The 12 sheets that contain sulfur are searched for a minimum direct gap of 1.81 eV, within 0.03 eV, by calculating one candidate at a time with r2SCAN+D3(BJ)-ATM in the unnamed plane-wave code.

The table lists the mean nearest-neighbour distance of each candidate, as obtained in earlier calculations.

\begin{tabular}{lrr}
\hline
candidate & form & mean nearest-neighbour distance (Å) \\
\hline
WSeS & 2 layers & 2.447 \\
CaBiS2F & single layer & 2.495 \\
Sn2SeS3 & 3 layers & 2.593 \\
MoS2 & 4 layers & 2.402 \\
W2SeS3 & 2 layers & 2.424 \\
Sn4Se5S3 & 2 layers & 2.635 \\
Sn4Se7S & 2 layers & 2.674 \\
GaS & single layer & 2.328 \\
NbReMoS6 & 3 layers & 2.399 \\
GaInTeS & turned 180°, S over Ga & 2.588 \\
WS2 & 3 layers & 2.406 \\
HfTeS & single layer & 2.659 \\
\hline
\end{tabular}

In earlier results for sheets that contain sulfur, the minimum direct gap is mostly smaller where the mean nearest-neighbour distance is larger. Candidates are chosen accordingly.

For WS2, the first candidate, the minimum direct gap is 1.86 eV. The result is too high, so W2SeS3 follows, with a larger mean nearest-neighbour distance of 2.424 Å. It yields 1.79 eV. This crystal meets the target 1.81 eV within the tolerance and ends the search after two runs.